The maximum zone-centre phonon frequency without LO shift across crystals of space group R-3m and a match to the target

My goal was to find, among 11 crystals of space group R-3m, one whose maximum zone-centre phonon frequency without LO shift comes to 240.80 cm⁻¹ within 20.00 cm⁻¹. I ran PET-MAD-S 1.6+D3(BJ) calculations in UPET 0.3.1 for one candidate at a time. I already had the bulk modulus of every candidate from previous calculations, listed below.

| candidate | bulk modulus (GPa) |
|---|---|
| NaSbF4 | 59.24 |
| Sc3Al4InN8 | 229.18 |
| PdPt3S8 | 59.16 |
| NaAsF4 | 68.21 |
| KSbS2 | 42.06 |
| NaBiF4 | 49.89 |
| Sb2Te3 | 29.31 |
| YSc2InN4 | 183.20 |
| Hf3Si3N8 | 241.64 |
| RbLaF4 | 48.53 |
| NaYF4 | 60.18 |

Earlier results for crystals of space group R-3m show that those with a higher bulk modulus mostly have a higher maximum zone-centre phonon frequency without LO shift, so I used that to guide my choice.

For RbLaF4, my first calculation, I got 414.67 cm⁻¹. The result exceeded the target, and a candidate with a lower bulk modulus was chosen, Sb2Te3 at 29.31 GPa. This gave 179.89 cm⁻¹. From a linear estimate based on the last two results, the target should be near a bulk modulus of 34.30 GPa. The closest remaining candidate is KSbS2, at 42.06 GPa, which gave 247.83 cm⁻¹. So this is the crystal I was looking for, and I stopped after three runs.